The aim here is a density of 6.041 g/cm³ for Ba2YNbO6 (Fm-3m), to within 0.010 g/cm³, by adjusting the biaxial strain in the (111) plane. Each trial is a calculation with PBEsol in VASP. It helps to keep in mind that the calculations cover just -2, -1, 0, +1 and +2 %, and nothing beyond these settings.

We begin at 0 %, which gives 6.178 g/cm³. With the current result too high, physics offers a clear hint: stretching a crystal usually lowers its density. Following that hint, the search moves to +1 %, which gives 6.108 g/cm³. Drawing a straight line through the two most recent results points to about +2.0 %. We take the closest setting, +2 %, and get 6.037 g/cm³. This is close enough to the target of 6.041 g/cm³, so the search stops after three runs.